# Search for the biaxial strain in the (001) plane that gives CoNi3Si8 (Cmmm) a target density

At which biaxial strain in the (001) plane does CoNi3Si8 (Cmmm) have a density of 4.94 g/cm³? A deviation of up to 0.01 g/cm³ is accepted. The search uses PBEsol calculations run in VASP 6.6.1. No runs can be made at settings other than -0.5, 0, +0.5 and +1 %.

The first run is made at 0 %. It gives 4.97 g/cm³.

Status: the value is too high. Known relation: stretching a crystal usually lowers its density. Next setting: +0.5 %. Result: 4.94 g/cm³. The target of 4.94 g/cm³ is met within the tolerance. The search stops here.